Finding the strain along [100] under uniaxial stress that gives Al2Ga2AsP3 (Pm) the wanted volume per atom

For Al2Ga2AsP3 (Pm), the aim was to find the strain along [100] under uniaxial stress at which the volume per atom reaches 21.01 Å³, to within 0.02 Å³. The calculations were made with PBEsol in VASP. Please keep in mind that the runs are restricted to 0, +1.2, +2.4 and +3.6 %.

I began at 0 %, which gave 20.88 Å³. With the result too low, I relied on the fact that stretching a crystal usually gives it more volume. That points towards +1.2 %, which gave 21.01 Å³. As this is within the tolerance, no further runs were needed. The search took two runs in total.